Take FeAs (Pnma). We change its biaxial strain in the (100) plane until the mean nearest-neighbour distance is 2.3065 Å, within 0.0005 Å. The calculations are PBEsol, done in VASP 6.6.1. The catch is that runs exist for -1.5, -0.75, 0, +0.75 and +1.5 % and for nothing in between.

At 0 %, the first run gives 2.3036 Å. The value came out too low. What we know is that stretching a crystal usually moves its atoms apart. So +1.5 % is the sensible next step. It gives 2.3095 Å. Draw a straight line through the last two runs. It hits the target at about +0.74 %. The nearest setting we can use is +0.75 %, and it gives 2.3063 Å. That result falls inside the tolerance. The search ends here, with three runs in total.